Finding a wanted density of states near the Fermi level among films that contain hafnium

Among 11 films that contain hafnium, one with a density of states near the Fermi level of 1.40 states/eV per atom is sought. The tolerance is 0.04 states/eV per atom. Candidates are calculated one after the other with PBEsol in the unnamed code.

The mean nearest-neighbour distance of every candidate is known from earlier calculations. It is listed below.

| candidate | crystal structure | film | mean nearest-neighbour distance (Å) |
|---|---|---|---|
| Sc2Hf4Ta9(001) | – | 9 Å, Sc at the surface | 2.740 |
| Hf2TiN3(100) | P2_1/m | 10.8 Å | 2.101 |
| Hf2NbVN4(010) | Cm | 6.2 Å | 2.027 |
| HfCu2P2(0001) | P-3m1 | 6.1 Å | 2.287 |
| Hf4Ti2Ta9(001) | – | 9 Å, Ti at the surface | 2.701 |
| Hf2Ti2C3N(11-20) | R-3m | 4.7 Å | 2.137 |
| HfTa5Nb(100) | – | 10 Å, Hf at the surface | 2.783 |
| Hf2Ta3(001) | C2/m | 5.8 Å | 2.717 |
| HfN(10-10) | NiAs type | 13.5 Å | 2.220 |
| Zr2Hf4Ta9(001) | – | 9 Å, Zr at the surface | 2.742 |
| HfTiNbN3(11-20) | P3m1 | 6.2 Å | 2.048 |

Among films that contain hafnium, a larger mean nearest-neighbour distance mostly goes with a higher density of states near the Fermi level. Earlier results show this. The choice of candidate follows from it. The first candidate is Hf2Ti2C3N(11-20). Its density of states near the Fermi level comes out at 0.43 states/eV per atom. The result is too low. Next comes HfTa5Nb(100), with a larger mean nearest-neighbour distance of 2.783 Å. Its value is 1.41 states/eV per atom. That is the crystal looked for. No further candidates are needed.